**Pressure needed for a chosen minimum direct gap in AlGaIn2S6 (P-6m2)**

The minimum direct gap of AlGaIn2S6 (P-6m2) should come to 0.80 eV, within 0.01 eV. I search over the pressure, with r2SCAN in VASP 6.6.1. My choice is limited to 0, 0.5, 1, 1.5 and 2 GPa.

Starting point 0 GPa. Result: 0.77 eV.

I started at one end of the available settings and the value was too low. Every remaining setting lies on one side. With 1 GPa the value is 0.84 eV.

From a straight line through the last two runs: about 0.43 GPa. Next run at 0.5 GPa, the closest I can use. Result: 0.81 eV.

That is within the tolerance, so I stop here.